Which of 12 crystals of space group I-42d has a minimum direct gap of 0.296 eV, within 0.060 eV? The minimum direct gap is calculated for one candidate at a time. The calculations use PBE in CP2K.

We start from known values. Earlier calculations give the mean nearest-neighbour distance of all candidates, listed here.

| candidate | mean nearest-neighbour distance (Å) |
|---|---|
| GeSe2 | 2.4096 |
| MgGeP2 | 2.4131 |
| MgSiAs2 | 2.4562 |
| LiGaSe2 | 2.4819 |
| MgSnAs2 | 2.6585 |
| SiSe2 | 2.3176 |
| MnCdS2 | 2.4393 |
| MgSiP2 | 2.3444 |
| LiBS2 | 2.0677 |
| AgBS2 | 2.1125 |
| SnSe2 | 2.5902 |
| ZnCl2 | 2.3053 |

Earlier results for crystals of space group I-42d show a trend. Those with a larger mean nearest-neighbour distance mostly have a smaller minimum direct gap. This guides the choice.

1. Start with MgSiAs2. The calculation gives 1.256 eV.
2. The value is too high. The next crystal, MgSnAs2, has a larger mean nearest-neighbour distance: 2.6585 Å. It gives 0.314 eV.

MgSnAs2 gives 0.314 eV. This meets the target of 0.296 eV. The search took two runs.